Goal: find the biaxial strain in the (0001) plane at which the mean nearest-neighbour distance of SnGeSiC (P3m1) reaches 2.1985 Å, within 0.0010 Å. Calculated with r2SCAN in the unnamed plane-wave code. We can compute at 0, +0.8, +1.6 and +2.4 % and at no other settings.

First run at 0 %: 2.1790 Å. The result is too low. From physics, stretching a crystal usually moves its atoms apart. So the search goes to +1.6 %. It gives 2.1918 Å. From a straight line through the last two results: about +2.44 %. Nearest setting, +2.4 %, gives 2.1981 Å. This meets the target of 2.1985 Å. Done after three runs.